**Finding the strain along [0001] under uniaxial stress at which Hf5CuSn3 (P6_3/mcm) reaches the wanted mean nearest-neighbour distance**

To see where the mean nearest-neighbour distance of Hf5CuSn3 (P6_3/mcm) comes to 2.788 Å within 0.001 Å, I varied the strain along [0001] under uniaxial stress and calculated each case with PBEsol in VASP 6.6.1. Any run I do has to be at one of -2.4, -1.2, 0, +1.2 and +2.4 %, as no other settings are possible.

I started at 0 % and got 2.783 Å. The last result was too low, and since stretching a crystal usually moves its atoms apart, +1.2 % was the sensible next setting. That run gave 2.790 Å. I ended without a setting that works. 0 % and +1.2 % are adjacent settings whose results bracket 2.788 Å, yet both miss the tolerance. +1.2 % comes closest at 2.790 Å, and interpolating linearly puts the target near +0.9 %.